Here 8 films that contain titanium are screened for an ionisation energy of 7.713 eV, with a tolerance of 0.060 eV, by calculating one candidate after the other with PBE in GPAW with local orbitals.

From earlier calculations, the band gap of each candidate is already known:

```
candidate        crystal structure    film  band gap (eV)
HfTiS4(010)                     Pc  12.4 Å           0.97
TiSnAs2Te2(100)               Imm2   3.6 Å           0.65
ZrTiO4(100)                  I-4m2   3.9 Å           3.40
TiSnS4(110)                   Imma  10.2 Å           0.81
TiO2(010)                     Pnma   3.8 Å           3.46
TiSiO4(100)                 Pmn2_1   4.2 Å           0.44
TiS2(001)                    Fd-3m   4.9 Å           0.71
TiGe2O6(001)                    C2   5.9 Å           2.79
```

Among films that contain titanium, earlier results indicate that a larger band gap usually goes with a higher ionisation energy. That trend is used to guide the search. For the first candidate, TiSiO4(100), the calculated ionisation energy is 6.484 eV. The result is too low, so a crystal whose band gap is larger comes next. That is TiGe2O6(001) (2.79 eV), which gives 7.577 eV. Following a linear estimate based on the last two results, a band gap near 3.08 eV should hit the target. Among the candidates left, ZrTiO4(100) (3.40 eV) is nearest and gives 7.193 eV. The result for ZrTiO4(100) moved away from the target, against the rule of thumb, so the band gap is evidently not all that matters. The search continues regardless. As the result lies below the target, the search continues with TiO2(010), where the band gap is larger at 3.46 eV, and obtains 7.711 eV. That matches the target of 7.713 eV, and the search ends after four runs.